Matching a wanted formation energy within a set of crystals of space group P4/mmm

This search looks among 10 crystals of space group P4/mmm for one with a formation energy of -1.606 eV/atom, within 0.050 eV/atom. Candidates are calculated one by one with rev-vdW-DF2 in VASP.

Earlier calculations report the volume per atom for all candidates. The values are collected in the following table.

\begin{tabular}{lr}
\hline
candidate & volume per atom (Å³) \\
\hline
CdSiF6 & 17.4 \\
AlAuS2 & 17.5 \\
CdCuO2 & 11.7 \\
KGaO2 & 14.9 \\
Al4Ni3Rh & 12.3 \\
WGeO4 & 9.8 \\
Cd2SeS & 21.8 \\
Cd2TeSe & 25.7 \\
ZnO & 14.4 \\
ZnFeO2 & 10.2 \\
\hline
\end{tabular}

For crystals of space group P4/mmm, earlier results link the volume per atom and the formation energy. A larger volume per atom mostly means a higher formation energy. The choice of candidates follows this rule.

The search begins with ZnO. Its formation energy is -1.150 eV/atom. The result is above the target. The next choice is ZnFeO2, with a smaller volume per atom of 10.2 Å³. It gives -1.021 eV/atom. For ZnFeO2, the value moved away from the target. The rule of thumb fails here, and the volume per atom alone does not decide the result. The search continues. Since the value is too high, we move to a smaller volume per atom. The candidate is WGeO4 (9.8 Å³), which gives -1.633 eV/atom. This is the crystal we were looking for. No more candidates are needed.